**Worked example: which biaxial strain in the (111) plane yields the wanted volume per atom for MnCo2Si (Heusler)**

Exercise: find the biaxial strain in the (111) plane for which the volume per atom of MnCo2Si (Heusler) equals 10.720 Å³ to within 0.030 Å³. We use LDA, as implemented in the unnamed plane-wave code. Runs are possible only at the settings -2, -1, 0, +1 and +2 %.

Start with a run at 0 %. This gives 10.437 Å³. We have a value that is too low. It is known that stretching a crystal usually gives it more volume. That points the search toward +1 %. With +1 % we obtain 10.582 Å³. From the last two points, a straight line predicts the target at roughly +2.0 %. We choose +2 %, which is closest. The result is 10.732 Å³. The tolerance is met. The search took three runs.